## The volume per atom of crystals of space group R-3 that contain oxygen and the search for a match

We want a crystal with a volume per atom of 16.6 Å³, to within 0.3 Å³, from a list of 15 crystals of space group R-3 that contain oxygen. The calculations, with PBEsol in VASP 6.6.1, go one candidate at a time. To guide the choice, the table below gives the mean atomic mass of each candidate, which is known in advance.

| candidate | mean atomic mass (u) |
|---|---|
| HfCdO3 | 67.8 |
| AgBiO3 | 73.0 |
| BaNi2Bi2O8 | 61.6 |
| Na2TaNbO6 | 41.6 |
| Ba2ScBiO6 | 62.5 |
| Sc2TeO6 | 34.8 |
| BaBiO3 | 78.9 |
| GaFeO3 | 34.7 |
| CaSnB2O6 | 27.6 |
| YSc2AlO6 | 30.2 |
| Ba2LaRuO6 | 61.1 |
| VCuO3 | 32.5 |
| Ir3RuO8 | 67.1 |
| Mn3TeO6 | 38.8 |
| VAlO3 | 25.2 |

Previous results for crystals of space group R-3 that contain oxygen point to a pattern. Those with a higher mean atomic mass tend to have a larger volume per atom, and this pattern steers the search.

The first candidate is Ba2ScBiO6, whose volume per atom comes out at 14.6 Å³.

The result is below the target. Turning to a crystal with a higher mean atomic mass, we pick BaBiO3 (78.9 u) and get 16.4 Å³.

BaBiO3 meets the target with 16.4 Å³, after two runs.